Which pressure yields the wanted density in ScAlGa2N4 (P-42m)

The goal is the pressure at which ScAlGa2N4 (P-42m) has a density of 4.73 g/cm³, to within 0.02 g/cm³. Each run uses PBEsol in VASP 6.6.1. Calculations can be done for 0, 4, 8, 12 and 16 GPa and for no other setting.

Start at 0 GPa. This gives 4.69 g/cm³. The value so far is too low. Since pressure raises the density, the next setting is 4 GPa. It gives 4.79 g/cm³. The search ends without a match. The target, 4.73 g/cm³, lies between the results for 0 GPa and 4 GPa, and both miss the tolerance. Closest: 0 GPa, giving 4.69 g/cm³. Linear interpolation puts the target near 1.6 GPa.